Calculations with PBE in CP2K 2026.2 seek the biaxial strain in the (001) plane at which the Fermi velocity of Pt2Si (I4/mmm) equals 10.75 ×10⁵ m/s, within 0.20 ×10⁵ m/s. Runs can be made at -3, -1.5, 0, +1.5 and +3 % only.

The first run, at 0 %, gives 10.14 ×10⁵ m/s.

This falls short of the target. A second run is needed to find the direction. At +1.5 %, the value is 7.49 ×10⁵ m/s.

The direction was wrong. A run at -1.5 % follows on the other side. The result is 10.75 ×10⁵ m/s.

The result lies within the tolerance. No further runs were needed.